We look for the strain along [001] under uniaxial stress that brings the mean nearest-neighbour distance of Li2VCrO4 (C2/m) to 2.014 Å (tolerance 0.001 Å), using PBE in VASP. Runs are possible only at -3, -1.5, 0, +1.5 and +3 %.

A run at 0 % opens the search with 2.028 Å. With the value too high, the search turns to -1.5 %, because stretching a crystal usually moves its atoms apart. The run gives 2.022 Å.

The linear estimate from the last two runs is about -3.5 %. We run at -3 %, the closest available setting, and get 2.014 Å. With this result inside the tolerance, the search ends. It takes three runs in all.

The following table gives every run, in the order it was made.

| strain (%) | mean nearest-neighbour distance (Å) |
|---|---|
| 0 | 2.028 |
| -1.5 | 2.022 |
| -3 | 2.014 |